**Locating the biaxial strain in the (100) plane at which ZrSiO4 (I4_1/amd) reaches a target minimum direct gap**

The question here is at which biaxial strain in the (100) plane the minimum direct gap of ZrSiO4 (I4_1/amd) reaches 4.89 eV, within 0.01 eV. We answer it with PBEsol calculations in VASP 6.6.1. The choice is limited to 0, +0.5, +1 and +1.5 %. Runs at other settings are not possible.

The first run, at +1.5 %, gives 4.86 eV.

Because the first run already sat at the end of the range and came out too low, every remaining setting lies on one side of it. We therefore continued with +0.5 % and obtained 4.92 eV.

The last two points, joined by a straight line, suggest about +1.00 %. We take the nearest available setting, +1 %, which gives 4.89 eV.

This is within the tolerance, so the search ends here.